### Ti6AlNi (Pm-3): adjusting biaxial strain in the (001) plane to reach a chosen mean nearest-neighbour distance

Task for Ti6AlNi (Pm-3): tune the biaxial strain in the (001) plane until the mean nearest-neighbour distance hits 2.5108 Å, within 0.0006 Å. All runs use HSE06 in the unnamed plane-wave code. The only settings we can calculate are -1, -0.5, 0, +0.5 and +1 %.

Starting point 0 %. Result: 2.5095 Å. The value so far is too low. Since stretching a crystal usually moves its atoms apart, the next run moves to +0.5 %, which gives 2.5123 Å. Between the neighbouring settings 0 % and +0.5 %, the result passes 2.5108 Å, but neither run lands within the tolerance. The closest setting is 0 % with 2.5095 Å. A linear estimate places the target at roughly +0.23 %.